Target: a Young's modulus of 67.8 GPa ± 0.5 GPa for InAs (zinc blende). Runs with PET-OMAD-S in UPET vary the share of In replaced by Al until the target is met. Runs are possible only at 0, 25, 50, 75 and 100 %.

The first run, at 75 %, gives 82.1 GPa. That is too high. One run does not show which way to go, so a second run follows at 25 %. It gives 69.2 GPa. The last step helped but did not go far enough. We push on to 0 %, which gives 67.9 GPa. This meets the target of 67.8 GPa within the tolerance, and the search stops.